Out of 14 crystals of space group Cm, we want the one with a minimum direct gap of 0.593 eV within 0.040 eV. The minimum direct gap comes from r2SCAN calculations in VASP, done candidate by candidate. Before these calculations, all structures had been relaxed with PBE+D3(BJ). The candidates and their known mean atomic mass are listed in the table below.

| candidate | mean atomic mass (u) |
|---|---|
| GaB5P2N4 | 20.1 |
| Bi2Te2Se | 150.4 |
| W3MoSe2S6 | 83.1 |
| GaIn3Se4 | 91.3 |
| In2TeSe | 109.1 |
| Sc2Bi2Te3Se3 | 112.8 |
| Sn4SeS7 | 64.9 |
| Hf2TiSnS8 | 65.0 |
| Bi2Sb2Te3Se3 | 128.1 |
| GaB3AsN3 | 27.4 |
| AlCuI3Br | 91.9 |
| W2Se3S | 106.1 |
| WMoO4 | 57.3 |
| Mo4SeS7 | 57.3 |

Earlier results for crystals of space group Cm show that those with a higher mean atomic mass mostly have a smaller minimum direct gap. We use this to guide the choice among the candidates. Our first calculation is for AlCuI3Br: 1.168 eV. Too high. The next candidate is Bi2Sb2Te3Se3, with a higher mean atomic mass of 128.1 u, and it gives 0.345 eV. From the two latest results, a straight line gives a mean atomic mass of roughly 117.2 u. Among those left, Sc2Bi2Te3Se3 is nearest with 112.8 u, and its result is 0.632 eV. Sc2Bi2Te3Se3 meets the target with 0.632 eV, after three runs.